**Controlling the mean nearest-neighbour distance of ZnGa4CdO8 (F-43m) by pressure**

For ZnGa4CdO8 (F-43m), we seek the pressure at which the mean nearest-neighbour distance comes to 1.9928 Å within 0.0040 Å, using PBEsol calculations in VASP 6.6.1. Calculations are available only at 0, 5, 10 and 20 GPa, so the answer must be chosen from these settings.

A first calculation at 0 GPa yields 2.0045 Å. It is known that pressure usually brings the atoms closer together. The present value is too high, so the search moves to 10 GPa and obtains 1.9700 Å. The last two points, joined by a straight line, meet the target at roughly 3.4 GPa. The closest available setting is 5 GPa, with a result of 1.9862 Å. With 1.9928 Å lying between the results for the adjacent settings 0 GPa and 5 GPa, and neither result within the tolerance, no setting qualifies. The result for 5 GPa, 1.9862 Å, is the closest. Linear interpolation suggests about 3.2 GPa as the setting that would reach the target.

For reference, the runs described above are listed below in the order of execution.

```
pressure (GPa)	mean nearest-neighbour distance (Å)
0	2.0045
10	1.9700
5	1.9862
```